The share of Te replaced by Se is varied until the density of PtTe (R-3m) equals 11.667 g/cm³ to within 0.010 g/cm³. Each run is a calculation with r2SCAN+D3(BJ) in VASP. Runs can be carried out at 0, 12.5, 62.5, 87.5 and 100 % only.

The search begins at 100 %, where the result is 11.609 g/cm³. With the first run placed at the limit of the range and its value below the target, the choice of direction is fixed. The workflow proceeds to 62.5 %, for which the result is 11.689 g/cm³. The target is enclosed by the runs at 62.5 % and 100 %. A calculation at 87.5 %, which lies between them, gives 11.639 g/cm³. Since 62.5 % and 87.5 % are neighbours and their results fall on either side of 11.667 g/cm³ without meeting the tolerance, no further setting remains to be tried. Of the two, 62.5 % comes closest, with 11.689 g/cm³. Interpolating linearly gives an estimate of about 73 %.